Screening crystals that contain bismuth for a given effective electron mass

This section looks for a crystal among 11 crystals that contain bismuth whose effective electron mass is 0.17 mₑ, give or take 0.02 mₑ. Candidates are calculated one by one with PBE+D3(BJ) in VASP. Each candidate's band gap has been calculated before, and the values are gathered here.

```
candidate           band gap (eV)
BiIO (P4/nmm)               1.602
Cd2Bi2BrClO4 (Pm)           2.769
BiSbSe2I2 (P2_1/m)          1.251
Bi4Sb4TeSe5S6 (Pm)          0.457
BiSbTeSe2 (R-3m)            0.313
Ca4BiI5 (I4/mmm)            1.669
YBiSe2S (R3m)               1.199
BiSb3Se5S (Cm)              0.317
TaBiCl8 (P2)                2.305
Bi2Sb2Te4SeS (Cm)           0.299
LaBiO3 (Pmm2)               1.258
```

The choice is guided by earlier results for crystals that contain bismuth: those whose band gap is larger mostly have an effective electron mass that is larger. The first candidate is BiIO, with an effective electron mass of 0.27 mₑ. That is too high, so we turn to a crystal with a smaller band gap: LaBiO3, whose band gap is 1.258 eV. It gives 0.39 mₑ. Against the rule of thumb, the result for LaBiO3 moved away from the target, so the band gap is clearly not all that counts. The search continues. With the result above the target, we try YBiSe2S, whose band gap of 1.199 eV is smaller. Its result is 0.27 mₑ. The last result is too high, which points to a crystal with a smaller band gap. For BiSb3Se5S, with 0.317 eV, we get 0.14 mₑ. A linear estimate from the last two results points to a band gap near 0.521 eV. The nearest remaining candidate is Bi4Sb4TeSe5S6, at 0.457 eV, which yields 0.18 mₑ. It therefore matches the target of 0.17 mₑ, and the search is complete.